For GaP (zinc blende), the goal is a density of 4.77 g/cm³, with a tolerance of 0.08 g/cm³. The setting to vary is the share of P replaced by Sb, and each run is an HSE06 calculation in the unnamed plane-wave code. The available runs cover 0, 25, 50, 75 and 100 % and nothing in between.

Starting from 75 %, the calculation gives 5.27 g/cm³.

The value is above the target. One point gives no direction, so we try 25 % next and get 4.58 g/cm³.

A straight line through the last two runs reaches the target at about 39 %. The nearest available setting is 50 %, which gives 4.97 g/cm³.

The search ends without a match. The target, 4.77 g/cm³, falls between the results for 25 % and 50 %, two adjacent settings, yet both miss it by more than the tolerance. The nearest result is 4.58 g/cm³, from 25 %. Drawing a straight line between the two results puts the target at roughly 37 %.